The task is to determine the strain along [11-20] under uniaxial stress that brings the volume per atom of TiSn2Se4S2 (P3m1) to 22.242 Å³ ± 0.020 Å³, by calculations with LDA in CP2K 2026.2. No setting other than -2, -1, 0, +1 and +2 % is available for a run.

Run one is made at 0 % and gives 22.199 Å³. The value so far is too low. Since stretching a crystal usually gives it more volume, the next setting is +2 %. It gives 22.308 Å³. A linear estimate from the last two results puts the target near +0.8 %. The closest setting available, +1 %, gives 22.281 Å³. The search ends without a match. Settings 0 % and +1 % are neighbours, and their results bracket the target of 22.242 Å³. Neither is within the tolerance. The nearest result is 22.281 Å³, from +1 %. Linear interpolation places the target at about +0.5 %.

Below, the same runs appear in tabular form, earliest first.

```json
[
  {"strain (%)": 0, "volume per atom (Å³)": 22.199},
  {"strain (%)": 2, "volume per atom (Å³)": 22.308},
  {"strain (%)": 1, "volume per atom (Å³)": 22.281}
]
```